## Finding the biaxial strain in the (11-20) plane that gives InCuO2 (P6_3/mmc) a chosen density

The question is at which biaxial strain in the (11-20) plane the density of InCuO2 (P6_3/mmc) reaches 6.35 g/cm³. A tolerance of 0.01 g/cm³ is allowed. Calculations with PET-MAD-S 1.6 in UPET answer it. We can run the calculation at -1.6, -0.8, 0, +0.8 and +1.6 %, and at no other setting.

We start at -0.8 %. The result is 6.45 g/cm³. The value so far is too high. We know that stretching a crystal usually lowers its density. The next setting is therefore 0 %. It gives 6.40 g/cm³. From the last two runs, a straight line gives about +0.80 %. We take +0.8 %, the nearest setting. It returns 6.35 g/cm³. That lies within the tolerance. The search took three runs.